**Setting the density of TaC (rock salt) by varying the share of Ta replaced by V**

For TaC (rock salt), the share of Ta replaced by V giving a density of 9.167 g/cm³ (within 0.400 g/cm³) is determined by a series of PET-MAD-S 1.6 runs in UPET 0.3.1. No settings other than 0, 33.3, 66.7 and 100 % were considered in the runs.

The first calculation, at 33.3 %, results in 11.907 g/cm³. This is too high, and the direction of the required change is not known from one run, so a second run is made at 0 %. It gives 14.432 g/cm³. A linear estimate from the last two runs places the target at about 69 %, so the nearest available setting, 66.7 %, is used. It gives 9.075 g/cm³. The target of 9.167 g/cm³ is met within the tolerance, and the search is stopped.